## Selecting from crystals of space group P3m1 by minimum optical phonon frequency

Target: a minimum optical phonon frequency of 42.27 cm⁻¹, within 3.00 cm⁻¹, among 11 crystals of space group P3m1. Candidates are run one by one with PET-OMat-S+D3(BJ) in UPET 0.3.1.

Candidates and their bulk modulus, known from earlier calculations:

| candidate | bulk modulus (GPa) |
|---|---|
| Hf3SeS5 | 41.92 |
| Zr2HfSeS5 | 41.11 |
| Ge2Sn2SeS7 | 39.66 |
| MgZnCd2Te4 | 40.53 |
| GaInP2 | 70.62 |
| BiSbS2 | 39.43 |
| Be2SbI | 29.65 |
| SiSnC2 | 162.72 |
| Bi2TeSe | 41.71 |
| Ga3InTeSe3 | 28.28 |
| YScAlN3 | 199.13 |

Among crystals of space group P3m1, a higher bulk modulus has mostly gone with a higher minimum optical phonon frequency in earlier results, and the choice follows this.

1. The search starts with MgZnCd2Te4, which gives 22.24 cm⁻¹.
2. That is too low, so a crystal with a higher bulk modulus is next: Hf3SeS5, at 41.92 GPa. It gives 22.97 cm⁻¹.
3. Too low. Next comes GaInP2, with a higher bulk modulus of 70.62 GPa, giving 42.92 cm⁻¹.

This crystal is the one looked for, found after three runs.